The question addressed is at which pressure the minimum direct gap of Ta2O5 (C2) reaches 2.68 eV, within 0.02 eV. This is answered by PBEsol calculations in the unnamed plane-wave code. Only the settings -1, 0, 0.3, 0.7, 1.5, 3, 5 and 7.5 GPa are available for the runs.

A first run was made at 0.3 GPa, giving 2.87 eV. As the value is too high and the direction could not yet be judged, a second run was carried out at 0 GPa. A value of 2.88 eV was obtained. According to a straight line through the last two points, the target lies at about 6.00 GPa. A run at the nearest setting, 5 GPa, yielded 2.69 eV. The value is accepted, since it falls within the tolerance of the target. The search ends after three runs.